Question: at which pressure does the volume per atom of WPCl (P-6m2) reach 16.701 Å³, within 0.020 Å³? Answered by calculations with PBE+D3(BJ) in GPAW 26.7.0. Restriction: the setting is limited to 0, 0.5, 1 and 2 GPa.

First run, at 0 GPa: 16.878 Å³. The value is too high. Given that pressure lowers the volume per atom, the appropriate next setting is 1 GPa. The run with 1 GPa gives 16.622 Å³. By a straight line through the last two points, the target lies at about 0.69 GPa. Next run at 0.5 GPa, the nearest possible setting, gives 16.745 Å³. Search ended without a match. Adjacent settings 0.5 GPa and 1 GPa bracket 16.701 Å³, yet neither is within the tolerance. The nearer result is that of 0.5 GPa, 16.745 Å³. By linear interpolation, the target would be reached at about 0.68 GPa.